So here's the problem: for FeNi (P4/mmm), what thickness of a film with (101) faces gives a mean nearest-neighbour distance of 2.474 Å, to within 0.003 Å? We'll work it out with PBE calculations in VASP 6.6.1. The set of possible runs is limited to 4.1, 8.2, 12.3 and 16.5 Å.

The first run, at 16.5 Å, gives 2.492 Å.

So the opening run was at the edge of the range, and it gave too high a value. There is no room to go further out, which means every remaining candidate is on one side. We take 8.2 Å next and get 2.475 Å.

That is within the tolerance, so the search ends here, after two runs.